# Matching a required minimum direct gap within a set of crystals that contain nitrogen

The task: among 10 crystals that contain nitrogen, find one with a minimum direct gap of 4.30 eV, give or take 0.10 eV. Each candidate is calculated separately with vdW-DF2, using SIESTA 5.4.2.

For each candidate, the mean nearest-neighbour distance is known from earlier calculations and is shown in the table.

| candidate | mean nearest-neighbour distance (Å) |
|---|---|
| NaCNO (R3m) | 1.54 |
| Ca2NCl (R-3m) | 2.61 |
| YN (rock salt) | 2.50 |
| Si3N4 (P6_3/m) | 1.77 |
| ScAlN2 (P3m1) | 1.99 |
| B2PN (P-6m2) | 1.72 |
| Sc3Al2N5 (I4/mmm) | 2.16 |
| Sc2AlN3 (Immm) | 2.18 |
| GaAlN2 (P3m1) | 1.96 |
| MgCN2 (R-3m) | 1.51 |

For crystals that contain nitrogen, earlier results show the mean nearest-neighbour distance and the minimum direct gap mostly moving in opposite directions, so a larger mean nearest-neighbour distance suggests a smaller minimum direct gap. That guides our choice.

First up is MgCN2, with a result of 4.55 eV. Too high a result points to a larger mean nearest-neighbour distance, and NaCNO, at 1.54 Å, is calculated next, yielding 4.36 eV. The result is close enough, so the search can stop here with this crystal.